The target is a density of 9.492 g/cm³ ± 0.200 g/cm³ for PtGe (Pnma). The share of Pt replaced by Pd is varied and each setting is evaluated with PBEsol in GPAW. Calculations are available only at the following settings: 0, 25, 50, 75 and 100 %.

The search starts at 0 %, giving 13.740 g/cm³.
An extreme setting was tried first. Its result was too high, which leaves only the settings on one side of it. Of these, 50 % is run next and gives 11.587 g/cm³.
A linear fit to the two most recent results places the target near 99 %. At 100 %, the nearest setting available, the result is 9.399 g/cm³.
This meets the target of 9.492 g/cm³ within tolerance, and the search stops.